A search of crystals that contain aluminium for a prescribed shear modulus

Among 8 crystals that contain aluminium, we seek a crystal whose shear modulus equals 99 GPa to within 2 GPa. Candidates are calculated one after the other with PBE, using GPAW 26.7.0. The formation energy of each candidate is known from earlier calculations and is listed in the following table.

| candidate | structure | formation energy (eV/atom) |
|---|---|---|
| Sc3AlC | Pm-3m | -0.64 |
| TiAlRu2 | Heusler | -0.73 |
| Al3AsP2 | Pmm2 | -0.58 |
| Al2InP3 | P3m1 | -0.48 |
| AlNi2W | Heusler | -0.16 |
| MgZnAl4O8 | F-43m | -2.76 |
| AlSb | wurtzite | -0.17 |
| GaAl3As4 | P-43m | -0.45 |

In earlier results for crystals that contain aluminium, the formation energy and the shear modulus mostly move in opposite directions, a higher formation energy corresponding to a lower shear modulus. This trend directs the search. Starting with Al2InP3, one obtains 41 GPa. Since the value is too low, the search moves to a lower formation energy and takes MgZnAl4O8 (-2.76 eV/atom), which yields 98 GPa. The crystal thus meets the target of 99 GPa, and no further candidate is examined.